The task is to pick from 12 films with (11-20) faces the one whose surface energy comes within 0.080 J/m² of 1.083 J/m². Calculations with PET-OMAD-S+D3(BJ) in UPET 0.3.1 are run for one candidate at a time. Earlier calculations give the mean nearest-neighbour distance of each candidate, as listed in the table below.

| candidate | crystal structure | film | mean nearest-neighbour distance (Å) |
|---|---|---|---|
| Bi4Te3(11-20) | R-3m | 9.0 Å | 2.96 |
| YScInN3(11-20) | P3m1 | 10.1 Å | 2.17 |
| Ga3In2P5(11-20) | R3m | 5.9 Å | 2.38 |
| Al2InSb3(11-20) | P3m1 | 4.4 Å | 2.65 |
| MgZnO2(11-20) | R-3m | 7.6 Å | 2.04 |
| Cd2PI(11-20) | P3m1 | 4.3 Å | 2.53 |
| AlGa2P3(11-20) | P3m1 | 7.8 Å | 2.32 |
| In2S3(11-20) | R-3 | 9.7 Å | 2.46 |
| Hg5Te2Se2S(11-20) | R3m | 4.4 Å | 2.59 |
| In2AsP(11-20) | R3m | 4.2 Å | 2.53 |
| AlGa2As2P(11-20) | P3m1 | 5.9 Å | 2.38 |
| AlP(11-20) | wurtzite | 15.5 Å | 2.33 |

Earlier results for films with (11-20) faces show that mean nearest-neighbour distance and surface energy mostly move in opposite directions, so that a larger mean nearest-neighbour distance tends to go with a smaller value of surface energy. We use this to guide the choice among the candidates. The search opens with MgZnO2(11-20), whose surface energy is 2.451 J/m². We are above the target and therefore move to a larger mean nearest-neighbour distance. For In2S3(11-20), at 2.46 Å, we find 0.670 J/m². This is too low, so we turn to a crystal with a smaller mean nearest-neighbour distance: AlP(11-20), whose mean nearest-neighbour distance is 2.33 Å. It gives 1.217 J/m². The value lies above the target, so the next candidate should have a larger mean nearest-neighbour distance. We take Ga3In2P5(11-20), with 2.38 Å, and obtain 1.059 J/m². This crystal is therefore the one we were looking for.